Al3B4N7 (R3m): determination of the strain along [11-20] under uniaxial stress that yields a specified uniaxial stress

The target is a uniaxial stress of -4.34 GPa ± 0.40 GPa for Al3B4N7 (R3m). The strain along [11-20] under uniaxial stress is varied, and each setting is evaluated with PET-MAD-S 1.6 in UPET. Of all conceivable settings, runs are possible only at -1, -0.5, +0.5 and +1 %.

The first setting tested was +1 %, giving 4.02 GPa. It is known that more stretching needs more tensile stress. Because the current value is too high, +0.5 % was chosen next, and it yielded 2.05 GPa. A linear estimate from the last two results places the target near -1.12 %. The closest available setting is -1 %, which gave -4.32 GPa. This is within the tolerance of the target, and the search was ended after three runs.

All runs described above are listed in the following table in the order in which they were carried out.

| strain (%) | uniaxial stress (GPa) |
|---|---|
| 1 | 4.02 |
| 0.5 | 2.05 |
| -1 | -4.32 |